Using the unnamed code with HSE06, I searched for the strain along [010] under uniaxial stress at which the volume per atom of MoAs (Pnma) comes to 15.99 Å³, within 0.01 Å³. For this check, the available settings are -0.75, 0, +0.75 and +1.5 %, so the answer has to come from one of those.

Starting point 0 %, result 15.88 Å³.

Stretching a crystal usually gives it more volume. Given that the value is too low, +0.75 % is the sensible next setting, and it gives 15.94 Å³.

Drawing a straight line through the last two results puts the target near +1.38 %. I ran the nearest setting, +1.5 %, and got 15.99 Å³.

This one is inside the tolerance, and the search ends with three runs.